Calculations with PET-MAD-S 1.6+D3(BJ) in UPET 0.3.1 are used to find the strain along [111] under uniaxial stress at which the volume per atom of YPtBi (half-Heusler) comes to 24.52 Å³, to within 0.02 Å³. Calculations are available only at -2, -1, 0, +1 and +2 %.

At -2 %, the starting point, the calculation gives 24.44 Å³. Because stretching a crystal usually gives it more volume, a value that is too low points to 0 % as the next setting. This run gives 24.60 Å³. A straight line through the two most recent results suggests the target near -1.0 %. The closest available setting is at -1 %, and there the value is 24.52 Å³. This satisfies the tolerance. The search therefore ends, having required three runs in total.